In this example we had 11 crystals of space group Amm2 that contain nitrogen and wanted to find one with a density of 4.08 g/cm³, within 0.40 g/cm³. We calculated the density with MACE-MPA-0 in MACE 0.3.16, one candidate at a time. We already had the mean atomic mass of all candidates, as shown in the table below.

```
candidate     mean atomic mass (u)
ScVNi3N5                        34
AlGa3AsN3                       44
ZrTiW2N2                        89
Sr4In2PN                        78
Sr4Al2PN                        56
Ti4Cr4CN7                       32
Ta2VCN2                         75
TaW2N3                          98
Hf3Ta5N8                        97
Ta2NbCN2                        82
Hf2NbCr2MoN6                    61
```

We used a trend seen in earlier results for crystals of space group Amm2 that contain nitrogen: those with a higher mean atomic mass mostly had a higher density. This guided which candidate we picked.

We began with Hf3Ta5N8 and obtained a density of 14.66 g/cm³. Since the value was too high, the next candidate needed a lower mean atomic mass. We took AlGa3AsN3 (44 u), which gave 5.16 g/cm³. We drew a straight line through the last two results. It reached the target at a mean atomic mass of about 38 u, so we took ScVNi3N5, the closest remaining candidate at 34 u. It gave 4.05 g/cm³. Its result fell within the tolerance of the target, and we ended the search after three runs.